Among 13 sheets that contain hafnium, a crystal with a band gap of 1.00 eV, within 0.10 eV, is sought. Calculations with PBEsol in Quantum ESPRESSO 7.5 are carried out for one candidate after another. Values of the mean nearest-neighbour distance from earlier calculations are given below for all candidates.

```
candidate   mean nearest-neighbour distance (Å)
HfSn2Se3S3                                2.579
Hf2GeSnO6                                 2.049
Hf2VSe6                                   2.570
ZrHfSn2Se8                                2.679
ZrHfSnS6                                  2.544
HfGeO3                                    2.012
HfNbSe4                                   2.607
HfTaTe2S2                                 2.589
ZrHfO4                                    2.091
HfTe2                                     2.863
SrHfS6                                    2.604
Hf3Se5S                                   2.623
SrHfTe6                                   3.049
```

For sheets that contain hafnium, earlier results indicate that the band gap mostly falls as the mean nearest-neighbour distance rises. Candidates were therefore chosen on this basis. The first candidate is SrHfTe6, and its band gap comes out as 0.00 eV. Since the value is too low, a candidate with a smaller mean nearest-neighbour distance is chosen. HfTe2 (2.863 Å) gives 0.00 eV. With the result too low, ZrHfSn2Se8 is taken next, as its mean nearest-neighbour distance of 2.679 Å is smaller. It gives 0.00 eV. The last value lies below the target. Moving to a smaller mean nearest-neighbour distance, ZrHfSnS6 (2.544 Å) is calculated, and 0.67 eV is obtained. A crystal with a smaller mean nearest-neighbour distance is required, as the last value is too low. ZrHfO4, whose mean nearest-neighbour distance is 2.091 Å, yields 4.54 eV. The search was stopped after five runs. A mean nearest-neighbour distance between 2.091 Å and 2.544 Å is expected for the wanted crystal, as inferred from the results collected and from the rule followed in the search. None of the candidates left untried lies in that interval. Of the crystals computed, ZrHfSnS6 came closest, with 0.67 eV.